## Screening crystals that contain zinc for a target minimum direct gap

Which of these 12 crystals that contain zinc has a minimum direct gap of 0.716 eV, within 0.100 eV? I calculated the minimum direct gap one candidate at a time with PBE in VASP 6.6.1.

From earlier calculations, the volume per atom of each candidate is already known:

| candidate | structure | volume per atom (Å³) |
|---|---|---|
| Zn2InAgSe4 | I-42m | 26.16 |
| Zn2SiGeN4 | P2_1 | 11.13 |
| Zn4PbS5 | I-4m2 | 22.75 |
| MgZnSi2N4 | P2_1 | 10.70 |
| MgZn5O6 | Cm | 12.37 |
| Zn5Te3Se2 | R3m | 27.14 |
| ZnSiN2 | Pna2_1 | 10.57 |
| ZnAl2O4 | R3m | 10.08 |
| Zn3Cd3Se2S4 | P3m1 | 24.21 |
| Zn2Cd3HgTe6 | Cm | 34.03 |
| MgZnO2 | P4/mmm | 9.91 |
| Zn3Be2Hg3S8 | P3m1 | 21.02 |

Past results on crystals that contain zinc point one way. A larger volume per atom usually comes with a smaller minimum direct gap, and that helps decide what to try.

1. The first run is for Zn5Te3Se2: 0.493 eV.
2. The result is below the target, so the next candidate should have a smaller volume per atom. Zn3Cd3Se2S4 has 24.21 Å³ and comes out at 0.678 eV.

This crystal fits the target of 0.716 eV. The search ends here.